At what biaxial strain in the (001) plane is the mean nearest-neighbour distance of Ge (diamond) equal to 2.4675 Å, within 0.0020 Å? We settle this with Tersoff calculations in LAMMPS 22 Jul 2025. In this set of calculations, runs are possible at -1.5, -0.75, 0, +0.75 and +1.5 % and nowhere in between.

We start at 0 % and get 2.4494 Å.

The current value is too low. From physics, stretching a crystal usually moves its atoms apart, so the search moves on to +1.5 %. The result is 2.4663 Å.

That is within the tolerance, so the search ends here after two runs.